Which of 15 crystals that contain indium has a minimum direct gap of 0.556 eV, within 0.100 eV? We calculate the minimum direct gap with r2SCAN in VASP, one candidate at a time.

The table lists the volume per atom of every candidate, taken from earlier calculations.

\begin{tabular}{lr}
\hline
candidate & volume per atom (Å³) \\
\hline
ScIn2N3 (P3m1) & 15.23 \\
Sc3AlInN5 (Imm2) & 11.13 \\
GaInO3 (Pnma) & 10.58 \\
Y2Sc5InN8 (Cmmm) & 12.48 \\
AlIn5N6 (Cm) & 14.67 \\
Al3InAs2P2 (Pm) & 22.86 \\
GaInTe2 (I222) & 30.99 \\
KNa2InF6 (Fm-3m) & 18.22 \\
InTlS2 (R-3m) & 24.26 \\
Sc2Al3InCd3O12 (Cm) & 12.02 \\
Al5InN6 (P31m) & 11.14 \\
In3BN4 (P3m1) & 13.33 \\
YScIn2N4 (R-3m) & 12.84 \\
InAgSeS (I2\_12\_12\_1) & 26.21 \\
InB3N4 (P-43m) & 8.07 \\
\hline
\end{tabular}

Earlier results for crystals that contain indium show that those with a larger volume per atom mostly have a smaller minimum direct gap. We use this to guide the choice. We begin the search with InB3N4 and obtain 3.865 eV. Since the value lies above the target, we move to a larger volume per atom and take Al3InAs2P2, at 22.86 Å³. It yields 1.870 eV. The value is too high. Next comes GaInTe2, whose volume per atom of 30.99 Å³ is larger, and it gives 0.304 eV. Since the value lies below the target, we move to a smaller volume per atom and take InAgSeS, at 26.21 Å³. It yields 0.620 eV. This is the crystal we are looking for, so the search stops here.